**Mo2TeSe2S (P3m1): finding the pressure that gives the wanted volume per atom**

For Mo2TeSe2S (P3m1), which pressure gives a volume per atom of 18.47 Å³? A result within 0.10 Å³ counts. We find out with PBE+D3(BJ) in the unnamed code. The calculations can be done at 0, 2, 4, 6 and 8 GPa. No other settings are available.

First run: at 0 GPa, we get 20.12 Å³. With the value too high, we look to what we know: pressure lowers the volume per atom. This points to 4 GPa, which gives 18.91 Å³. The linear estimate from the last two runs is about 5.5 GPa. The nearest setting is 6 GPa. There we get 18.48 Å³. Good, that is within the tolerance. No more runs are needed.

All the runs above are gathered in the next table. The order is the order in which they were run.

| pressure (GPa) | volume per atom (Å³) |
|---|---|
| 0 | 20.12 |
| 4 | 18.91 |
| 6 | 18.48 |